# Target band gap for AlGaO3 (R3c) through adjustment of the strain along [1-100] under uniaxial stress

Using r2SCAN in the unnamed plane-wave code, we look for the strain along [1-100] under uniaxial stress at which the band gap of AlGaO3 (R3c) equals 4.663 eV to within 0.006 eV. We took the structures as relaxed with PBEsol and did not relax them again. We can run the calculation at -1, -0.5, 0, +0.5 and +1 %, and at no other setting.

At +0.5 %, the first calculation gives 4.675 eV. This is too high, and one run does not tell us which way to go, so a second run is made at +1 %. It gives 4.643 eV. Settings +0.5 % and +1 % bracket the target of 4.663 eV, but neither result lies within the tolerance, and there is no available setting between them. The best we can report is +0.5 %, which gave 4.675 eV. Linear interpolation between the two places the target at about +0.69 %.